Target: a minimum direct gap of 1.42 eV (tolerance 0.01 eV) for Al4AsP3 (P-4m2), to be reached by adjusting the biaxial strain in the (001) plane. Method PBE, code CP2K 2026.2. Calculations are limited to 0, +0.75, +1.5 and +2.25 %.

The search begins at +1.5 %, which gives 1.49 eV. This is above the target. One run does not show which way to go, so a second run is made at +2.25 %. It gives 1.42 eV. That meets the target of 1.42 eV. Search complete.